### Finding the share of Se replaced by S that gives NbSe2 (R3m) a target lattice parameter b

Target: a lattice parameter b of 3.4034 Å for NbSe2 (R3m), within 0.0060 Å. I vary the share of Se replaced by S and calculate with PBE+D3(BJ), using VASP 6.6.1. I can only run the calculation at 0, 16.7, 66.7, 83.3 and 100 %.

Starting point 66.7 %. Result: 3.3373 Å.

Too low. One run does not show which way to go, so I try 16.7 %. It gives 3.4010 Å. That meets the target of 3.4034 Å, and I end the search.